Which pressure brings the mean nearest-neighbour distance of Al5BP3N3 (Cm) to 1.89 Å, within 0.01 Å, can be answered with LDA calculations in CP2K 2026.2, and that is what was done here. The choice is restricted to 0, 3, 6 and 12 GPa, since those are the only settings at which runs can be made.

At 0 GPa, the first result is 1.93 Å. At this point the result is too high. We know that pressure usually brings the atoms closer together, so the search moves to 3 GPa, and that run gives 1.92 Å. A straight line through the last two runs reaches the target at about 12.0 GPa. The nearest available setting is 12 GPa, which gives 1.89 Å. This is close enough to the target of 1.89 Å, and the search ends after three runs.